The aim here is to find the pressure at which YTaPb2O6 (P4/mmm) has a density of 8.85 g/cm³, to within 0.03 g/cm³. The runs were done with PBE in VASP 6.6.1. Calculations are available only at the following settings: 0, 4, 8 and 12 GPa.

The first run, at 0 GPa, gives 8.63 g/cm³. The value so far is too low. Since pressure raises the density, the next setting to try is 8 GPa, which gives 9.08 g/cm³.

A straight-line estimate through the last two runs lands at about 3.9 GPa. Since 4 GPa is the nearest available setting, that was run next, giving 8.86 g/cm³. This is within the tolerance of the target, so the search stops here after three runs.